The task is to find, among 17 crystals of space group P3m1, a crystal whose minimum direct gap is 2.08 eV within 0.09 eV. Calculations with r2SCAN in GPAW 26.7.0 treat one candidate after another. The geometries come from an earlier relaxation with PBE+D3(BJ).

The mean atomic mass of each candidate is already known and listed below.

<table>
<tr><th>candidate</th><th>mean atomic mass (u)</th></tr>
<tr><td>ScGaS3</td><td>42</td></tr>
<tr><td>W2TeS3</td><td>99</td></tr>
<tr><td>Sn2Se3S</td><td>84</td></tr>
<tr><td>Al4Se3S</td><td>47</td></tr>
<tr><td>W3MoTe2Se6</td><td>115</td></tr>
<tr><td>ScAuSe2</td><td>100</td></tr>
<tr><td>Sn5SeS9</td><td>64</td></tr>
<tr><td>Ga4SeS3</td><td>57</td></tr>
<tr><td>W2Se3S</td><td>106</td></tr>
<tr><td>W2Mo2Se5S3</td><td>88</td></tr>
<tr><td>GaInSe2</td><td>86</td></tr>
<tr><td>TiSnS4</td><td>49</td></tr>
<tr><td>HfSnSe3S</td><td>94</td></tr>
<tr><td>ZrHf2Se5S</td><td>97</td></tr>
<tr><td>Mo2TeSeS2</td><td>77</td></tr>
<tr><td>Al4SeS3</td><td>35</td></tr>
<tr><td>Ga8SeS7</td><td>54</td></tr>
</table>

The choice of candidate follows a pattern seen earlier for crystals of space group P3m1. Where the mean atomic mass is higher, the minimum direct gap is mostly smaller.

We begin with Al4Se3S. Its minimum direct gap comes out as 2.74 eV. The last value is too high. A higher mean atomic mass points to Mo2TeSeS2, at 77 u, which gives 0.53 eV. A straight line through the last two results puts the target at a mean atomic mass of about 56 u. Of the remaining candidates, Ga4SeS3 comes nearest, with 57 u, and it gives 1.89 eV. The last two results, joined by a straight line, reach the target at a mean atomic mass of about 54 u. Next comes Ga8SeS7, the closest left at 54 u, which gives 2.02 eV. The result for Ga8SeS7, 2.02 eV, meets the target of 2.08 eV after four runs.